## Pb2SeS (P4/mmm): adjusting strain along [001] under uniaxial stress to reach a chosen volume per atom

At which strain along [001] under uniaxial stress does Pb2SeS (P4/mmm) have a volume per atom of 27.78 Å³, within 0.03 Å³? We answer this question with WC calculations in SIESTA. We can only run the calculations at 0, +1, +2 and +3 %.

We start at +2 % and obtain 27.99 Å³. So far the result is too high. We know that stretching a crystal usually gives it more volume. This points to 0 %, which yields 27.54 Å³.

Drawing a straight line through the last two results, we place the target at about +1.1 %. At +1 %, the nearest setting we can use, the result is 27.77 Å³. Since the value is within the tolerance, the search ends.